**Crystals of space group R-3m: identification of a crystal with a specified Debye temperature**

Calculations with PBE in the unnamed code were performed for one candidate at a time, to identify which of 13 crystals of space group R-3m has a Debye temperature of 704.38 K within 30.00 K. The candidates and their volumes per atom, as obtained in earlier calculations, are as follows.

| candidate | volume per atom (Å³) |
|---|---|
| Cu3AgO2 | 14.74 |
| TiSn3S8 | 23.56 |
| CdPbS2 | 23.76 |
| Ge2B13 | 9.35 |
| Ni3SnPbS2 | 17.65 |
| Ga6As | 24.14 |
| CdPbSe2 | 26.64 |
| AgBiO2 | 18.95 |
| Sc4InN5 | 11.79 |
| Ta5W2C7 | 11.00 |
| InPb | 29.98 |
| Si2Ge3SnN8 | 10.17 |
| Ti2Nb3N5 | 10.32 |

Among crystals of space group R-3m, a larger volume per atom has mostly gone with a lower Debye temperature in earlier results, and the selection was made accordingly.

The search starts with TiSn3S8, which gives 281.94 K.

To raise the result, a candidate with a smaller volume per atom was selected: Sc4InN5, with 11.79 Å³. It gives 725.19 K.

This crystal is the one sought, and the search ends after two runs.